Finding the strain along [001] under uniaxial stress that gave Ca2Br3Cl (Pm) a set volume per atom

The question was at which strain along [001] under uniaxial stress the volume per atom of Ca2Br3Cl (Pm) came to 30.51 Å³, within 0.01 Å³. This was answered by PBEsol calculations in SIESTA 5.4.2. The runs were limited to -1.2, 0, +1.2 and +2.4 %. No other settings were possible.

First run at 0 %: 30.41 Å³.

Since the value was too low and stretching a crystal usually gives it more volume, the setting was moved to +2.4 %. That run gave 30.51 Å³.

The result lay within the tolerance, so the search stopped there.